This section looks for the share of Si replaced by Sn at which the bulk modulus of SiC (zinc blende) is 144.26 GPa, within 4.00 GPa. All runs use LDA in VASP. The accessible settings are limited to 0, 25, 50, 75 and 100 %, and no intermediate values can be run.

At 75 %, the first run gives 161.50 GPa.

A second run at 25 % is needed, as the value is too high and one point does not show the direction. It gives 203.18 GPa.

Next, a linear estimate through the last two runs gives about 96 %, so the run is made at 100 %, the nearest available. It gives 143.05 GPa.

This meets the target of 144.26 GPa within the tolerance, and no further runs are needed after three runs.